The task here is to find the share of Pt replaced by Pd at which the lattice parameter c of Pt2SiGe (Pm) comes to 12.50 Å, within 0.02 Å. We answer it by calculation with PET-OMat-S in UPET 0.3.1. Calculations are available only at the following settings: 0, 25, 62.5, 87.5 and 100 %.

We begin at 25 % and obtain 12.25 Å. This is too low, and a single run does not tell us in which direction to move, so a second run is made at 0 %. It gives 12.15 Å.

The last two runs, joined by a straight line, point to roughly 88 %. At 87.5 %, the nearest available setting, the result is 12.49 Å. That is within the tolerance, and the search stops here.